Which biaxial strain in the (001) plane gives NiCu2Ag3Sn2 (Pm) the wanted volume per atom

At what biaxial strain in the (001) plane does the volume per atom of NiCu2Ag3Sn2 (Pm) come to 17.261 Å³ within 0.040 Å³? I determined this with PET-OMat-S calculations in UPET. The available runs cover 0, +1.5, +3 and +4.5 % and nothing in between.

At 0 % the result is 16.750 Å³.

At this point the value was too low, and it is known that stretching a crystal usually gives it more volume. Following that, I tried +3 %, which gave 17.238 Å³.

This result meets the target within the tolerance, and two runs were enough.